### Determination of the pressure required for a given effective hole mass of ZnSn3O4 (P4mm)

We determine the pressure for which the effective hole mass of ZnSn3O4 (P4mm) comes to 0.952 mₑ, within 0.004 mₑ, by a sequence of calculations with rev-vdW-DF2 in VASP 6.6.1. At settings other than 0, 0.5, 1 and 2 GPa, no runs could be done.

The first run, at 0 GPa, gives 0.910 mₑ. At the outermost setting the first result falls short of the target. The remaining candidates all lie on one side of it, so 1 GPa follows, with the result 0.953 mₑ. This result is close enough to the target of 0.952 mₑ, so the search stops here, after two runs in total. By interpolation between the runs, the setting that gives exactly 0.952 mₑ is about 0.977 GPa.